## Setting the volume per atom of HfB2 (P6/mmm) by adjusting the share of Hf replaced by V

Using PBEsol as run in VASP, calculations are performed for HfB2 (P6/mmm) at several values of the share of Hf replaced by V until its volume per atom lies within 0.10 Å³ of 9.19 Å³. Only the settings 0, 33.3, 66.7 and 100 % are available for the runs.

Starting at 0 %, the calculation returns 9.73 Å³. With the first run at an extreme setting and its value too high, all remaining choices lay on one side. Of these, 33.3 % was taken next. Its result was 9.13 Å³. With this result the target of 9.19 Å³ is met within the tolerance, and the search ends.